**Finding the biaxial strain in the (0001) plane that gives K6ZnSe4 (P6_3mc) a chosen band gap**

Which biaxial strain in the (0001) plane gives K6ZnSe4 (P6_3mc) a band gap of 2.06 eV, within 0.01 eV? This is found by calculation, with r2SCAN in GPAW 26.7.0. No setting other than -1.5, -0.75, 0, +0.75 and +1.5 % can be run.

Starting at 0 %, the value comes out at 2.11 eV.

The value is above the target. With only one run the direction is unclear, so +0.75 % is tried next, giving 2.06 eV.

That meets the target of 2.06 eV within the tolerance, so no further runs are needed.